# Solving for the pressure at which InCuTe2 (I-42d) reaches a target density

The pressure is varied for InCuTe2 (I-42d). The aim is a density of 6.687 g/cm³, with a tolerance of 0.030 g/cm³. VASP 6.6.1 computes each run with PBEsol. Only the following settings can be computed: 0, 1.5, 3 and 6 GPa.

A run at 0 GPa comes first. It returns 6.079 g/cm³.

The value so far is too low. We know that pressure raises the density. The next setting is therefore 1.5 GPa. It gives 6.249 g/cm³.

Draw a straight line through the last two points. It meets the target near 5.4 GPa. At 6 GPa, the closest setting, we get 6.677 g/cm³.

This is close enough. The search is complete after three runs.